Target: minimum direct gap of 4.5 eV, within 0.1 eV, among 12 crystals that contain selenium. Method G0W0@PBE, program VASP 6.6.1, one candidate per run. Geometries: relaxed earlier with LDA.

Known mean atomic masses of the candidates:

```
candidate    structure  mean atomic mass (u)
ZnCdTeSe          Pmm2                 96.09
BaSe         rock salt                108.15
LiAlSe2           R-3m                 47.97
ZnCdSeS           P3m1                 72.21
Zn3CdSe3S          R3m                 72.19
CaSe         rock salt                 59.52
ZnSe       zinc blende                 72.18
GaTlSe2         I4/mcm                108.01
Zn2SeS            P3m1                 60.45
Mg3SeS2           P3m1                 36.00
MgHgSe2            R3m                 95.71
K2PtSeS           Pmmm                 76.86
```

Among crystals that contain selenium, earlier results indicate that a higher mean atomic mass mostly goes with a smaller minimum direct gap. The choice of candidates was guided by this. ZnCdTeSe is calculated first: 1.4 eV. This is too low, so a crystal with a lower mean atomic mass is taken next: Mg3SeS2, with 36.00 u. It gives 4.5 eV. This matches the target within the tolerance, and the search ends with this crystal.